At what share of I replaced by Cl does the formation energy of ZnTl2I4 (P2_1) come to −0.77 eV/atom, within 0.02 eV/atom? Calculations with PBE in GPAW 26.7.0 answer this. The available settings are limited to 0, 25, 50, 75 and 100 %.

Our first try is at 75 %, which gives −1.04 eV/atom.

The result falls short of the target, but one point alone gives no direction. A second run at 100 % yields −1.14 eV/atom.

Drawing a straight line through the last two results, we expect the target near 7 %. We take the closest available setting, 0 %, and get −0.77 eV/atom.

That is within the tolerance, so the search ends here.